At what strain along [001] under uniaxial stress does the density of Ba2HfTaO6 (P4/mmm) reach 8.540 g/cm³, within 0.009 g/cm³? We answer this with PBE calculations in GPAW 26.7.0. Calculations can only be run at the following settings: -3.6, -2.4, -1.2 and 0 %.

Starting at 0 %, we obtain 8.358 g/cm³. At this stage the value is too low. Given that stretching a crystal usually lowers its density, the next setting is -2.4 %, at 8.479 g/cm³. From the last two runs, a linear estimate gives roughly -3.6 %. The run at -3.6 %, the closest available, yields 8.538 g/cm³. That meets the tolerance, and the search finishes after three runs.